**A search over crystals of space group P1 for a given mean nearest-neighbour distance**

The task is to find, among 10 crystals of space group P1, a crystal with a mean nearest-neighbour distance of 2.394 Å, within 0.020 Å. Candidates are calculated one after another with HSE06 in VASP. Each candidate's mean atomic mass is available beforehand and is shown in the table.

| candidate | mean atomic mass (u) |
|---|---|
| SnO2 | 50.2 |
| Be2SiSnSb2As2 | 69.8 |
| Be2SiGeAs2P2 | 41.3 |
| BeAg2SiS4 | 47.6 |
| Al7GaP4N4 | 27.4 |
| BeCu2GeTe3Se | 83.8 |
| Al5Ga3P4N4 | 32.8 |
| Al2CuAgTe4 | 92.0 |
| AlGa3Te2Se2S2 | 71.3 |
| SiO2 | 20.0 |

Among crystals of space group P1, a higher mean atomic mass has mostly been found together with a larger mean nearest-neighbour distance in earlier results. The search makes use of this. The search opens with Be2SiSnSb2As2. Its mean nearest-neighbour distance is 2.366 Å. The result falls short of the target. The next candidate therefore has a higher mean atomic mass: AlGa3Te2Se2S2 (71.3 u), which gives 2.384 Å. With this value the target of 2.394 Å is met within the tolerance, and this crystal is taken as the one sought.